Finding the biaxial strain in its plane at which Sb2Te2Se (single layer) reaches a target maximum zone-centre phonon frequency without LO shift

We now ask at which biaxial strain in its plane the maximum zone-centre phonon frequency without LO shift of Sb2Te2Se (single layer) reaches 171.85 cm⁻¹, to within 0.50 cm⁻¹, and we answer this with calculations using PET-OMat-S in UPET. The only settings at which we can run the calculation are -1, -0.5, 0, +0.5 and +1 %.

We begin at 0 %, where the calculation yields 174.46 cm⁻¹. That lies above the target. With only one run we do not yet know which way to move, so we add a run at -0.5 %, which yields 177.02 cm⁻¹. The straight line through the two most recent runs crosses the target at about +0.51 %. Taking the closest available setting, +0.5 %, we find 171.74 cm⁻¹. Since this is within the tolerance of the target, the search ends at this point.